### Screening crystals that contain zirconium by Young's modulus

Which of 10 crystals that contain zirconium has a Young's modulus of 95 GPa, within 10 GPa? The Young's modulus is calculated one candidate at a time with MACE-MPA-0 in MACE 0.3.16. Earlier calculations provide the volume per atom for all candidates. They are listed here.

| candidate | structure | volume per atom (Å³) |
|---|---|---|
| Zr3Hf2N5 | I4/mmm | 12.0 |
| Sc3ZrHf2FeTe2 | Amm2 | 21.4 |
| ZrHf2SnO8 | Immm | 12.9 |
| Zr2Ni2SiGe | Pmn2_1 | 15.5 |
| Zr2BC | P4/mmm | 14.0 |
| YZrFe2Co2 | Imm2 | 15.0 |
| Zr4Hf2C3N3 | C2/m | 12.5 |
| ZrHfCo4Si3Ge | Amm2 | 13.8 |
| Zr6CN5 | C2/m | 12.4 |
| Ba3ZrHf2O9 | P4/mmm | 15.1 |

The choice is guided by earlier results for crystals that contain zirconium. In these, the Young's modulus is mostly lower where the volume per atom is larger.

We start with YZrFe2Co2, which gives 108 GPa.

Too high. Next is Zr2Ni2SiGe, whose volume per atom is larger at 15.5 Å³. The result is 205 GPa.

Contrary to the rule of thumb, the result for Zr2Ni2SiGe moved away from the target. The volume per atom is not the only factor here. We go on. To bring the value down, a crystal with a larger volume per atom is chosen. This is Sc3ZrHf2FeTe2 (21.4 Å³), which gives 97 GPa.

This crystal is the one that was looked for.